# Finding the biaxial strain in the (001) plane that gives KMgF3 (cubic perovskite) the minimum direct gap we want

At which biaxial strain in the (001) plane does KMgF3 (cubic perovskite) reach a minimum direct gap of 7.52 eV, within 0.02 eV? I worked this out with RPBE calculations in PySCF. All structures had been relaxed beforehand with PBE. The setup allows runs at 0, +1.2, +2.4 and +3.6 %, but not at any other setting.

I started at 0 %, which gave 7.66 eV. After the first result came back too high at an end of the range, the search could only go one way. +2.4 % was next in line and returned 7.40 eV.

Going by a straight line through the last two points, about +1.3 % should hit the target. The nearest setting, +1.2 %, gave 7.53 eV. This lands close enough to the target of 7.52 eV, and the search ended after three runs.